We search for the share of Si replaced by Al at which the maximum gap near the Fermi level of SiO2 (P3_121) equals 5.68 eV within 0.03 eV, using PBE in the unnamed code. Runs can only be done at 0, 4.17, 8.33 and 16.67 %. Nothing in between is available.

The first run, at 4.17 %, gives 5.46 eV.

With the value too low and no trend from one run, the next calculation at 16.67 % gives 5.07 eV.

Moving in the opposite direction, to 0 %, gives 5.68 eV.

This lies within the tolerance, and the search ends.

All runs from this section appear below in the order of calculation.

```
share replaced (%)  max. gap near the Fermi level (eV)
4.17                                              5.46
16.67                                             5.07
0                                                 5.68
```